Which of 10 crystals of space group P2_1 that contain oxygen has a formation energy of -3.0786 eV/atom, within 0.0800 eV/atom? Formation energy is calculated one candidate at a time with PBEsol in CP2K. Known mean atomic mass of the candidates:

| candidate | mean atomic mass (u) |
|---|---|
| HfNbO4 | 55.9 |
| TiGeN2O | 32.9 |
| YNbO4 | 41.0 |
| HfSiO4 | 45.1 |
| HfNbNO3 | 55.6 |
| SiGeN2O | 28.9 |
| ZrNbNO3 | 41.0 |
| TiNbNO3 | 33.8 |
| WTeO6 | 50.9 |
| ZrHfO4 | 55.6 |

In earlier results for crystals of space group P2_1 that contain oxygen, the formation energy is mostly lower when the mean atomic mass is higher. This is used to pick candidates.

First candidate: SiGeN2O, formation energy -1.1035 eV/atom. This is too high, so a crystal with a higher mean atomic mass is taken next: WTeO6, whose mean atomic mass is 50.9 u. It gives -1.4232 eV/atom. The result is too high, so HfNbNO3 follows, its mean atomic mass higher at 55.6 u. Result -2.7731 eV/atom. To bring the result down, HfNbO4 was tried, having a higher mean atomic mass of 55.9 u. It gives -3.0676 eV/atom. This crystal lies within tolerance of the target, and the search is complete.